Calculations with PBEsol in the unnamed code are made for one candidate at a time to find which of 9 crystals that contain magnesium has a transverse speed of sound of 3.30 km/s to within 0.09 km/s. For each candidate, the mean nearest-neighbour distance from earlier calculations is as follows.

| candidate | mean nearest-neighbour distance (Å) |
|---|---|
| MgBe4Se4S (Imm2) | 2.23 |
| MgSb2O6 (P4_2/mnm) | 2.00 |
| MgHgTe2 (I-42d) | 2.79 |
| MgCr2O4 (I4_1/amd) | 1.97 |
| Y3MgO (Pm-3m) | 2.59 |
| MgHgS2 (I-42d) | 2.47 |
| Mg4SiGeSn2N8 (P1) | 1.93 |
| MgZrN2 (P3m1) | 2.08 |
| MgO (wurtzite) | 1.98 |

Guiding rule, from earlier results for crystals that contain magnesium: the mean nearest-neighbour distance and the transverse speed of sound mostly move in opposite directions, so a larger mean nearest-neighbour distance points to a lower transverse speed of sound.

The search begins with MgCr2O4, for which the result is 3.66 km/s.

This is too high, so a crystal with a larger mean nearest-neighbour distance is next: MgZrN2, with 2.08 Å. It gives 3.72 km/s.

The value for MgZrN2 went the wrong way, which shows that mean nearest-neighbour distance is not all that counts. The search proceeds. Since the result is above target, MgBe4Se4S is chosen for its larger mean nearest-neighbour distance of 2.23 Å. It gives 3.24 km/s.

This is the crystal that was looked for, and the search ends.